## Searching over pressure for a target lattice parameter c in Ga3InTeSe3 (P3m1)

Our question: at what pressure does the lattice parameter c of Ga3InTeSe3 (P3m1) reach 15.771 Å, within 0.040 Å? We answer it with LDA calculations in GPAW 26.7.0. Keep in mind that we cannot pick any setting we like. Runs exist for 0, 1.5, 3 and 6 GPa and nothing else.

We start at 6 GPa. The result is 15.307 Å. We are too low at the moment. Recall that pressure usually shortens the lattice parameters. This points us to 3 GPa, which gives 15.568 Å. From a straight line through the last two results, we expect the target near 0.7 GPa. The nearest setting on offer is 0 GPa. There we get 16.127 Å. A linear estimate from the last two runs puts the target near 1.9 GPa. We take the closest setting we have, 1.5 GPa. The result is 15.770 Å. That meets the tolerance. No further runs are needed.